Here is the question. At which strain along [100] under uniaxial stress does the mean nearest-neighbour distance of WAs2 (C2/m) reach 2.5789 Å, within 0.0030 Å? We answer it with PBE calculations in SIESTA. The catch is that runs exist for -1.5, 0, +1.5 and +3 % and for nothing in between.

Start with +3 %. The value comes out at 2.6174 Å. The value came out too high. What we know is that stretching a crystal usually moves its atoms apart. So 0 % is the sensible next step. It gives 2.5848 Å.

That step went the right way, but not far enough. So we go further, to -1.5 %. It gives 2.5681 Å. The target 2.5789 Å is between two neighbouring settings, -1.5 % and 0 %. Each result is outside the tolerance. The closer of the two is 0 %, which gives 2.5848 Å. If we connect the two results with a straight line, it reaches the target at about -0.5 %.